The aim is to find the biaxial strain in the (0001) plane at which ZrWC2 (P-6m2) has a mean nearest-neighbour distance of 2.2567 Å, to within 0.0020 Å. Each trial setting is calculated with rev-vdW-DF2 using CP2K. Runs are available at -1.2, 0, +1.2 and +2.4 % and at no other settings.

The search opens with a run at 0 %, which gives 2.2447 Å. The value obtained so far is too low. Since stretching a crystal usually moves its atoms apart, the next run uses +1.2 %, which gives 2.2576 Å. With this result inside the tolerance, we stop after two runs. By interpolation between the runs, exactly 2.2567 Å would fall at roughly +1.12 %.